Finding the biaxial strain in the (0001) plane at which Hf2Ti2AlN3 (P6_3/mmc) attains a chosen volume per atom

Using PET-MAD-S 1.6 in UPET, I searched for the biaxial strain in the (0001) plane at which the calculated volume per atom of Hf2Ti2AlN3 (P6_3/mmc) equals 12.34 Å³ to within 0.03 Å³. Calculations can be carried out only at the following settings: -2, -1, 0, +1 and +2 %.

The first run, at 0 %, gave 12.50 Å³.

Given that stretching a crystal usually gives it more volume, and that the value so far was too high, the appropriate next setting was -1 %. At this setting I found 12.35 Å³. The result agrees with the target within the tolerance, and the search was complete after two runs.